Screening crystals that contain gallium for a target volume per atom

For 13 crystals that contain gallium, the volume per atom is computed candidate by candidate with optB88-vdW in SIESTA until one reaches 12.048 Å³ within 0.600 Å³.

The mean atomic mass of each candidate is known beforehand and listed below.

| candidate | structure | mean atomic mass (u) |
|---|---|---|
| Ga3Ge2 | R-3m | 70.9 |
| GaInP2 | P3m1 | 61.6 |
| HfGaCo | P-62m | 102.4 |
| AlGa2N3 | I-4m2 | 34.7 |
| Ga2In4TeSe5 | Cm | 93.4 |
| GaInAsP | I-4m2 | 72.6 |
| ZnGa4CdO8 | F-43m | 41.8 |
| GaSn | I-4m2 | 94.2 |
| Ga2Ge2S5 | P-3m1 | 49.4 |
| AlGa2As3 | P3m1 | 65.2 |
| LuAlGa2S6 | R3 | 53.4 |
| GaBiO3 | cubic perovskite | 65.3 |
| AlGa2In2BAs6 | Cm | 71.4 |

The selection is guided by earlier results for crystals that contain gallium: in these, mean atomic mass and volume per atom mostly increase together.

The first calculation, for GaSn, yields 25.033 Å³. This is above the target, so the next candidate has a lower mean atomic mass: LuAlGa2S6, with a mean atomic mass of 53.4 u. It gives 20.379 Å³. The next candidate, AlGa2N3, has a lower mean atomic mass of 34.7 u, chosen because the last result was too high. Its result is 11.477 Å³. This crystal is therefore identified as the one sought, and no further candidates are examined.